**Determination of the biaxial strain in the (100) plane that gives GeO2 (rutile) a prescribed minimum direct gap**

This entry determines the biaxial strain in the (100) plane at which GeO2 (rutile) attains a minimum direct gap of 2.17 eV, within a tolerance of 0.05 eV. The calculations use PBEsol+D3(BJ) and were run in SIESTA. The crystal structures had previously been relaxed with PBEsol, and these calculations were made on the relaxed structures. It should be understood that results can be obtained solely at -3.6, -2.4, -1.2 and 0 %.

At −1.2 %, the starting point, the result is 1.45 eV. The result lies below the target. To establish which way to move, a second run is made at −2.4 %, yielding 1.78 eV. Drawing a straight line through the two most recent results, one expects the target at roughly −3.8 %. At −3.6 %, the nearest setting to this, the value is 2.14 eV. This value lies within the tolerance, so no further runs are needed.